Which of 15 crystals of space group P4mm has a formation energy of −1.119 eV/atom, within 0.070 eV/atom? We calculate the formation energy for one candidate at a time, with rev-vdW-DF2 in VASP.

For all candidates the mean atomic mass is known in advance. Here it is:

```
candidate,mean atomic mass (u)
MnGeO2,39.9
Ni2AsCl,56.9
Sn2TeSe,111.0
LiSn2SbBr8,83.8
GeSnBr2O2,63.9
Cr2SiPbO6,43.5
LaFeO3,48.6
Fe2PBr,55.6
Cu2SeS,59.5
ZnSnSe2,85.5
CaZnSn2Se4,82.3
Au2Rh2SeC,115.1
CoIrAs2O6,49.7
Fe3Ni3Pt2,91.7
MgZn2Sn3O6,50.6
```

Among crystals of space group P4mm, a higher mean atomic mass mostly goes with a higher formation energy, as earlier results show. This guides our next pick. First we calculate ZnSnSe2. We get −0.246 eV/atom. We need a lower value, so we move to a lower mean atomic mass. Ni2AsCl has 56.9 u and gives −0.146 eV/atom. Against expectation, Ni2AsCl takes us further from the target. Other factors besides the mean atomic mass matter. We keep searching. We need a lower value, so we move to a lower mean atomic mass. MnGeO2 has 39.9 u and gives −1.171 eV/atom. This is the crystal we are looking for, so the search ends.